# Finding the biaxial strain in the (11-20) plane that gives In2O3 (R-3c) the wanted mean nearest-neighbour distance

Goal: find the biaxial strain in the (11-20) plane that brings the mean nearest-neighbour distance of In2O3 (R-3c) to 2.1540 Å, give or take 0.0006 Å. Method: PBE+D3(BJ), code: CP2K. Calculations can be done at -1, 0, +1 and +2 %, and at no other setting.

A first calculation at -1 % yields 2.1433 Å. Our last value was too low, and since stretching a crystal usually moves its atoms apart, we know where to look next. The run at +1 % gives 2.1555 Å.

With the target bracketed by the runs at -1 % and +1 %, 0 % is the natural next choice. It gives 2.1540 Å. This is within the tolerance, and the search is complete after three runs.